**Mean nearest-neighbour distance of Sr2HfTiO6 (P4/mmm) as a function of pressure**

Task: find the pressure at which Sr2HfTiO6 (P4/mmm) has a mean nearest-neighbour distance of 2.1378 Å (tolerance 0.0020 Å). Method: revPBE, in SIESTA 5.4.2. Given: calculations can be carried out at 0, 3, 6 and 9 GPa and at no intermediate or further setting.

The first run is at 0 GPa and gives 2.1626 Å. It is known that pressure usually brings the atoms closer together. With the value too high, the search moves to 3 GPa, which gives 2.1504 Å. By a straight line through the last two points, the target lies at about 6.1 GPa. Next run at 6 GPa, the nearest possible setting, gives 2.1386 Å. This is within the tolerance, and the search ends.

Each run described above appears below, listed in the order it was made.

```
pressure (GPa)	mean nearest-neighbour distance (Å)
0	2.1626
3	2.1504
6	2.1386
```